For In2Ag (I4/mcm), we look for the thickness of a film with (101) faces that brings the mean nearest-neighbour distance to 2.852 Å, allowing a deviation of 0.001 Å, and we do so by running PET-MAD-S 1.6 calculations in UPET. We should keep in mind that runs are possible only at 4.5, 6.7, 8.9 and 11.2 Å.

At 4.5 Å, the first calculation gives a value of 2.845 Å.

The first run was made at one end of the range of settings, and its value came out too low. Only settings on one side of it are left to try, so we turn next to 8.9 Å, which gives 2.868 Å.

The results at 4.5 Å and 8.9 Å bracket the target. We therefore run at 6.7 Å, between the two, and obtain 2.852 Å.

Since this is within the tolerance of the target, the search ends at this point.